Which of the crystals that contain palladium has the wanted Fermi velocity

Question: which of these 10 crystals that contain palladium reaches a Fermi velocity of 8.9 ×10⁵ m/s, within 0.2 ×10⁵ m/s? I answer it by calculating candidates one by one with PBEsol in VASP.

The table below shows the volume per atom for every candidate, taken from earlier calculations.

```
candidate,structure,volume per atom (Å³)
PdPtSn2,P-3m1,19.90
TaPd,CsCl type,16.28
PdGe2,fluorite,17.85
PdRh3,Imm2,13.81
AlPd3,Cu3Au type,14.25
In2Pd,Immm,19.28
AgAuPd2,Pmm2,15.63
CoPdSi2,P4/mmm,12.08
MgTiPd2,P4/mmm,15.68
PdRu3,Cu3Au type,13.58
```

In earlier results for crystals that contain palladium, the Fermi velocity is mostly higher when the volume per atom is larger. This tells me which candidate to try. I begin with MgTiPd2 and get a Fermi velocity of 3.2 ×10⁵ m/s. Since that falls short, I pick PdPtSn2, with the larger volume per atom of 19.90 Å³. Its result is 9.0 ×10⁵ m/s. The result is within the tolerance, so this is the crystal I wanted.